## Finding the strain along [110] under uniaxial stress that gives Pt6PbSb (P4/mmm) the transverse strain we want

For Pt6PbSb (P4/mmm), we look for the strain along [110] under uniaxial stress that brings the transverse strain to -0.318 %, within 0.060 %. Each run uses PBE in GPAW. The runs are limited to -1.5, -0.75, +0.75 and +1.5 %, and nothing in between.

Our first try is at -0.75 %, and it comes out at 0.303 %. Right now we are too high. Here the physics helps: a crystal that is stretched in one direction usually shrinks across it. That points us to +0.75 %, which gives -0.311 %. That falls inside the tolerance around the target, and we are done after two runs.